Which of 14 crystals that contain zinc has a density of 4.96 g/cm³, within 0.20 g/cm³? Candidates were calculated one after another with PBEsol in SIESTA 5.4.2.

Each candidate's mean atomic mass, known in advance, appears in the table below.

```
candidate     structure  mean atomic mass (u)
ZnS                P3m1                    49
ZnIn2GeO6          I4/m                    46
ZnBeHg2Te4         Pmm2                   123
MnZnS2               Cm                    46
MgZnO2           Pmn2_1                    30
ZnO            P4_2/mnm                    41
Zn2TeSe             R3m                    84
ZnSiBi2            P3m1                   128
MgZnF4          P-42_1m                    28
MgZn2HgSe2S2       Ima2                    72
Mn3Zn2Ag           Cmmm                    67
HfZn3Ga3           R-3m                    83
ZnCu2SiSe3S          P1                    61
ZnO            P6_3/mmc                    41
```

Earlier results for crystals that contain zinc show that those with a higher mean atomic mass mostly have a higher density, and this trend guided the choice of candidates.

1. For Mn3Zn2Ag, the first candidate, the calculated density is 8.12 g/cm³.
2. Next, MgZnF4 was chosen for its lower mean atomic mass of 28 u, since the previous value was too high. It yields 4.00 g/cm³.
3. Next, ZnS was chosen for its higher mean atomic mass of 49 u, since the previous value was too low. It yields 4.23 g/cm³.
4. Being too low, the value calls for a higher mean atomic mass. For ZnCu2SiSe3S, with 61 u, the result is 4.97 g/cm³.

Since its value matches the target of 4.96 g/cm³ within the tolerance, this crystal is the one that was looked for.